Question: at which biaxial strain in the (001) plane does the volume per atom of CsCu2Cl3 (Cmcm) reach 27.08 Å³, within 0.08 Å³? We answer it with calculations using PBEsol in VASP. The available settings are 0, +1.5, +3 and +4.5 %. There are no runs at any other setting.

Starting point: +3 %, which gives 26.50 Å³. We know that stretching a crystal usually gives it more volume. With the current value too low, that points to +4.5 %, and the run there gives 27.07 Å³. 27.07 Å³ at +4.5 %: on target. In total, two runs.